Goal: among 13 films that contain tin, find one whose surface energy is 1.1 J/m² within 0.1 J/m². Calculations use PBEsol in the unnamed plane-wave code, one crystal at a time. The table lists the mean nearest-neighbour distance of each candidate from earlier calculations.

| candidate | crystal structure | film | mean nearest-neighbour distance (Å) |
|---|---|---|---|
| CuAg2Sn(100) | P2_1/m | 4.9 Å | 2.684 |
| Ni3Sn2(100) | Pnma | 3.5 Å | 2.487 |
| AuPdSn8(010) | C222 | 11.5 Å | 2.770 |
| CaSnO3(10-11) | R-3 | 13.6 Å | 2.076 |
| CdSnO3(11-20) | R3c | 11.1 Å | 2.063 |
| Si3GeSn2C4(11-20) | R3m | 3.4 Å | 1.926 |
| GeSn2C(10-10) | P6_3mc | 10.1 Å | 2.308 |
| Si3Ge2SnC2(11-20) | P3m1 | 5.4 Å | 2.062 |
| GeSn4Te2S3(010) | R3m | 4.2 Å | 2.647 |
| CdSn4Se5(110) | I4/m | 13.2 Å | 2.738 |
| SnO2(010) | Pbca | 9.7 Å | 2.009 |
| Cu2SnTe3(010) | Imm2 | 12.9 Å | 2.553 |
| Cd2SiSnP4(100) | I-4 | 14.4 Å | 2.353 |

Earlier results show a trend for films that contain tin. A larger mean nearest-neighbour distance usually comes with a lower surface energy. We choose candidates with this in mind. We start with CuAg2Sn(100), which gives 0.8 J/m². That falls short. A smaller mean nearest-neighbour distance should help, so we take Cu2SnTe3(010) with 2.553 Å. It yields 0.3 J/m². This breaks the rule of thumb: Cu2SnTe3(010) lands further from the target. The mean nearest-neighbour distance is only a rough guide. The search goes on. Since the result is too low, the next candidate has a smaller mean nearest-neighbour distance: Si3Ge2SnC2(11-20), at 2.062 Å, giving 0.8 J/m². This is too low, so we pick a crystal with a smaller mean nearest-neighbour distance: Si3GeSn2C4(11-20), at 1.926 Å. It gives 1.1 J/m². This is the crystal we wanted. We stop here.